Tuning the volume per atom of AlCu2Au (Heusler) by pressure

The question is which pressure gives AlCu2Au (Heusler) a volume per atom of 13.394 Å³, allowing 0.030 Å³. It is settled by PET-OMat-S calculations in UPET. Of all possible settings, only 0, 2.5, 5 and 7.5 GPa are covered by calculations.

The search begins at 0 GPa, with a result of 14.078 Å³. So far the result is too high, and pressure lowers the volume per atom. The search therefore moves to 2.5 GPa, which gives 13.826 Å³.

A straight line through the last two runs reaches the target at about 6.8 GPa. The nearest available setting is 7.5 GPa, which gives 13.389 Å³. Here the result is close enough to 13.394 Å³ to fall within the tolerance, which ends the search.